To establish the strain along [100] under uniaxial stress that gives TiTaC2 (P4/mmm) a density of 9.76 g/cm³, within 0.01 g/cm³, a series of PBE calculations is run in SIESTA. Calculations are available only at 0, +0.8, +1.6 and +2.4 %.

At +2.4 %, the starting point, the calculation gives 9.62 g/cm³. So far the result is too low. It is known that stretching a crystal usually lowers its density. The search therefore moves to +1.6 %, and the result there is 9.67 g/cm³. A straight line through the last two runs reaches the target at about +0.16 %. The nearest available setting lies at 0 %, where the result is 9.76 g/cm³. This is within the tolerance of the target, and the search ends here.